I searched 13 crystals that contain silicon for one with a basal-plane phonon-limited resistivity at 300 K of 12 μΩ cm, allowing 2 μΩ cm either way. The basal-plane phonon-limited resistivity at 300 K of each candidate came from a separate r2SCAN calculation in the unnamed code.

From earlier calculations, the Fermi velocity of each candidate is already known:

```
candidate  structure  mean Fermi velocity (×10⁵ m/s)
VSi2          I4/mmm                             5.4
W2SiC          P-6m2                             5.1
WMoSiGe         P3m1                             4.3
SrCdSi         P-6m2                             4.3
Nb2SiC         P-6m2                             3.1
Ni2Si         I4/mmm                             6.1
CaSi2      CdI2 type                             6.6
SrAlSi         P-6m2                             6.0
TaSiC2          P3m1                             3.4
Ti2SiN           R3m                             5.8
VMoSiC          P3m1                             2.6
BaAlSi         P-6m2                             4.7
NbSi2         I4/mmm                             7.3
```

Earlier results for crystals that contain silicon show that those with a higher Fermi velocity mostly have a lower basal-plane phonon-limited resistivity at 300 K. That gives a sensible way to choose which candidate to try. The search begins with TaSiC2. Its basal-plane phonon-limited resistivity at 300 K is 76 μΩ cm. The value is too high. Going to a higher Fermi velocity leads to NbSi2 at 7.3 ×10⁵ m/s, which gives 11 μΩ cm. That is close enough to 12 μΩ cm, so the search stops with this crystal.